**Screening of crystals of two elements for a target density**

Calculations with PET-MAD-S 1.6 in UPET were performed for one candidate at a time, to identify which of 10 crystals of two elements has a density of 4.36 g/cm³ within 0.40 g/cm³.

Known values of the mean atomic mass for the candidates are as follows.

```
candidate    structure  mean atomic mass (u)
LaGa2         I4_1/amd                  92.8
Nb5Si3        P6_3/mcm                  68.6
SiGe3             R-3m                  61.5
Nb3Al            Fm-3m                  76.4
Hf2Ta             P3m1                 179.3
Si2Ge             P3m1                  42.9
IrO2          I4_1/amd                  74.7
MgTe          P4_2/mnm                  76.0
Ta2Co           I4/mcm                 140.3
InAs       zinc blende                  94.9
```

For crystals of two elements, earlier results indicate that the density tends to be higher when the mean atomic mass is higher. This was used to select the next candidate.

1. First, InAs was calculated. The result is 5.54 g/cm³.
2. The value lies above the target. Nb3Al, whose mean atomic mass is lower at 76.4 u, was calculated next and gives 7.27 g/cm³.
3. Against the rule of thumb, Nb3Al lies further from the target. Other factors than the mean atomic mass evidently matter. The search continues. Since the value exceeds the target, Si2Ge was taken next because of its lower mean atomic mass of 42.9 u. The result is 3.40 g/cm³.
4. The linear estimate from the last two results is a mean atomic mass of about 51.2 u. The closest remaining candidate is SiGe3, with 61.5 u, and it yields 4.61 g/cm³.

This crystal meets the criterion, and the search stops here.